## Search over thickness of a film with (11-20) faces for a target electron affinity in GaBN2 (P3m1)

We asked at which thickness of a film with (11-20) faces the electron affinity of GaBN2 (P3m1) reaches 3.17 eV, to within 0.02 eV, and answered this with vdW-DF-cx calculations in SIESTA. Before these calculations, the structures were relaxed with a different method, r2SCAN. Only the settings 4.3, 5.7, 7.2 and 8.6 Å are accessible in these calculations.

The first run, at 4.3 Å, gives 3.72 eV.

Because the first run was made at an extreme setting and its value came out too high, the search can move in one direction only. With 7.2 Å, the result is 3.16 eV.

This is within the tolerance, so the search is complete.